Which of these 13 crystals of three elements has a lattice thermal conductivity at 300 K of 18.48 W/(m K), within 1.00 W/(m K)? We calculate the lattice thermal conductivity at 300 K one candidate at a time, using PET-MAD-S 1.6 in UPET 0.3.1.

The candidates and their Debye temperature, as found in earlier calculations, are as follows.

| candidate | structure | elastic Debye temperature (K) |
|---|---|---|
| Cd6SeS5 | P3m1 | 198.0 |
| Si2As2O | Cmc2_1 | 364.9 |
| GaIn2P3 | Imm2 | 326.4 |
| Al3Sb2As | Imm2 | 307.1 |
| SiGe5N8 | R-3m | 835.2 |
| MgZnSe2 | Pmc2_1 | 261.3 |
| GaIn5P6 | P3m1 | 302.9 |
| Mg2AsN3 | Cmc2_1 | 650.8 |
| In3Sb2As | Imm2 | 203.2 |
| CdHgS2 | P3m1 | 170.8 |
| Sr3SeS2 | P-3m1 | 311.4 |
| Mg3SeS2 | I-4m2 | 325.0 |
| Sc2InN3 | Immm | 679.5 |

For crystals of three elements, earlier results show a trend: those with a higher Debye temperature mostly have a higher lattice thermal conductivity at 300 K. The search uses this. SiGe5N8 is calculated first and gives 45.38 W/(m K). Too high. We choose Si2As2O, with a lower Debye temperature of 364.9 K. It gives 19.06 W/(m K). That matches the target of 18.48 W/(m K). This is the crystal sought.